We determine, with r2SCAN+D3(BJ) calculations in VASP 6.6.1, the share of S replaced by Te that brings the volume per atom of InBiS3 (R3m) to 29.22 Å³ within 0.50 Å³. The available settings are limited to 0, 33.3, 50, 83.3 and 100 %.

At 83.3 %, the first run yields 31.52 Å³. Being above the target, this result alone does not show which way to move. A run at 100 % gives 33.19 Å³. A linear estimate from the last two runs places the target near 60 %. The closest setting that can be run is 50 %, and it gives 28.92 Å³. This meets the target of 29.22 Å³ within the tolerance, and no further runs are needed.